To identify which of 16 crystals of the NiAs type has a transverse speed of sound of 0.901 km/s within 0.100 km/s, we compute the transverse speed of sound of individual candidates sequentially with PET-MAD-S 1.6 in UPET. For each candidate, the volume per atom has been determined in earlier calculations. These values are collected below.

| candidate | volume per atom (Å³) |
|---|---|
| SiC | 8.3 |
| CuSn | 18.8 |
| SiGe | 17.7 |
| HfC | 13.2 |
| GeSn | 24.5 |
| NbS | 15.7 |
| YN | 15.0 |
| NbP | 15.9 |
| ZnCu | 12.5 |
| NbAs | 17.5 |
| TaC | 11.7 |
| GaAs | 19.2 |
| CdTe | 28.6 |
| ThBi | 35.4 |
| AlCu | 13.3 |
| InAs | 23.3 |

Among crystals of the NiAs type, previous calculations indicate that a larger volume per atom generally accompanies a lower transverse speed of sound, and the selection is made accordingly.

The initial candidate, AlCu, returns a transverse speed of sound of 3.074 km/s.

The result being too high, the search proceeds to InAs, whose volume per atom of 23.3 Å³ is larger. It returns 1.444 km/s.

Drawing a straight line through the last two points, the target corresponds to a volume per atom near 26.6 Å³. Of those left, CdTe is closest at 28.6 Å³, and its result is 0.817 km/s.

Its result meets the target of 0.901 km/s, so this is the crystal that was looked for.